Target: a volume per atom of 9.730 Å³ for AlN (wurtzite), within 0.200 Å³. Setting: share of Al replaced by B. Method: PBEsol in Quantum ESPRESSO. Calculations are available only at 0, 25, 50, 75 and 100 %.

The search begins at 50 %, with a result of 8.052 Å³.

Too low so far. With one run, the way is unclear. We test 25 %, which gives 9.234 Å³.

Still short of the target. A run further on, at 0 %, yields 10.479 Å³.

No setting meets the tolerance. The target of 9.730 Å³ lies between the results for 0 % and 25 %, two neighbouring settings. The closer one is 25 %, with 9.234 Å³. A straight line between the two results reaches the target near 15 %.